The target is a band gap of 4.917 eV ± 0.200 eV. Among 12 crystals of space group P6_3, candidates are calculated one by one using HSE06@PBE (GPAW). Crystal structures were relaxed beforehand with PBEsol.

The mean atomic mass of each candidate is known beforehand and listed below.

| candidate | mean atomic mass (u) |
|---|---|
| RbNaBeF4 | 27.64 |
| LiIO3 | 36.37 |
| CsNaBeF4 | 34.41 |
| YH3O3 | 19.99 |
| Sn3N4 | 58.88 |
| SnSiO4 | 35.13 |
| KGaGeO4 | 35.06 |
| SiGeO4 | 27.45 |
| KGaSnO4 | 41.65 |
| LuH3O3 | 32.28 |
| KAlSiO4 | 22.59 |
| AgIO3 | 56.55 |

Earlier results for crystals of space group P6_3 show that a higher mean atomic mass mostly accompanies a smaller band gap. This trend guides the choice of candidates.

The search starts with LiIO3: 4.624 eV.

The value falls short of the target. CsNaBeF4, whose mean atomic mass is lower at 34.41 u, is calculated next. It gives 8.498 eV.

This is above the target, so the next candidate has a higher mean atomic mass: SnSiO4, with a mean atomic mass of 35.13 u. It gives 4.907 eV.

With this result, the crystal matching the target of 4.917 eV is found.